The task is to find, among 16 crystals that contain aluminium, one with a band gap of 0.718 eV, within 0.080 eV. Candidates are calculated one by one with PBEsol in VASP. The geometries used here were relaxed with PBE first.

Already known for all candidates is the mean atomic mass, listed here:

```
candidate	mean atomic mass (u)
Sc2AlN3 (C2/m)	26.49
LaAl2Ge2 (P-3m1)	67.63
Sc3Al2N5 (Immm)	25.89
ScHfAlGa (Imma)	80.04
AlGa2As2P (P3m1)	57.87
K2AlAgCl6 (Fm-3m)	42.57
K2NaAlP2 (Ibam)	31.69
AlBPN (P3m1)	20.69
Al2CuGeC (P3m1)	40.43
Al2In2CoAu (R-3m)	89.92
AlGaAg2S4 (Aem2)	55.09
Nb3AlN4 (P-6m2)	45.22
Al2SiGeO7 (Cm)	24.24
AlIn4As5 (Cm)	86.09
ScAlAs2 (R3m)	55.45
Ti8VAlC3N3 (P3m1)	33.68
```

Earlier work on crystals that contain aluminium links mean atomic mass to band gap. A higher mean atomic mass mostly comes with a smaller band gap. The choice of candidates follows this. The search begins with ScAlAs2. The result is 1.267 eV. Since the result is too high, the next choice is LaAl2Ge2, with a higher mean atomic mass of 67.63 u. The calculation gives 0.000 eV. The last two results, joined by a straight line, suggest a mean atomic mass of about 60.73 u. Next is AlGa2As2P, whose mean atomic mass of 57.87 u comes nearest. It gives 0.717 eV. This is within the tolerance. The search is complete.